# Which biaxial strain in the (10-10) plane gives ZnGeN2 (R-3m) the wanted maximum zone-centre phonon frequency without LO shift

We searched for the biaxial strain in the (10-10) plane that gave ZnGeN2 (R-3m) a maximum zone-centre phonon frequency without LO shift of 610 cm⁻¹, within 1 cm⁻¹. The calculations used PBEsol in VASP 6.6.1. Runs were possible only at 0, +0.5, +1 and +1.5 %.

We started at 0 %. The result was 626 cm⁻¹. The first run had used the setting at one end of the range. Its result was too high. Only settings on one side were left. The next was +1 %. It gave 615 cm⁻¹.

From the last two runs, a straight line gave about +1.45 %. We took +1.5 %, the closest available. It gave 610 cm⁻¹. This was within the tolerance. The search stopped.